We searched 12 crystals that contain phosphorus for one with an elastic constant C33 of 101.1 GPa, within 10.0 GPa, computing the elastic constant C33 of each candidate in turn with PET-MAD-S 1.6 in UPET.

For each candidate the mean nearest-neighbour distance is already known from earlier calculations:

\begin{tabular}{lr}
\hline
candidate & mean nearest-neighbour distance (Å) \\
\hline
Ga2InSbP2 (P3m1) & 2.47 \\
CuPbPF (P4/mmm) & 2.28 \\
Cs2Rb2PI (R-3m) & 3.54 \\
Zr2Ge2PI (P4mm) & 2.73 \\
Al2GaP3 (I-4m2) & 2.37 \\
In2AsP (R3m) & 2.58 \\
GaAlP2 (R3m) & 2.37 \\
In7P3N4 (R3m) & 2.27 \\
Ga2InAsP2 (I-4m2) & 2.43 \\
AlB4As2P3 (R3m) & 2.03 \\
InBAsP (P-4m2) & 2.26 \\
B5P2N3 (R3m) & 1.65 \\
\hline
\end{tabular}

The choice is guided by earlier results for crystals that contain phosphorus, in which a larger mean nearest-neighbour distance mostly came with a lower elastic constant C33.

1. Starting with GaAlP2, we obtain 164.7 GPa.
2. Too high, so a larger mean nearest-neighbour distance was needed next. Ga2InSbP2, with a mean nearest-neighbour distance of 2.47 Å, yields 131.7 GPa.
3. Since the result is too high, we chose Zr2Ge2PI, whose mean nearest-neighbour distance is larger at 2.73 Å, and obtained 29.2 GPa.
4. The last two results, taken on a straight line, call for a mean nearest-neighbour distance near 2.55 Å, and the best match remaining, In2AsP with 2.58 Å, gives 109.2 GPa.

This lies within the tolerance around the target of 101.1 GPa, so this crystal is the one sought, found after four runs.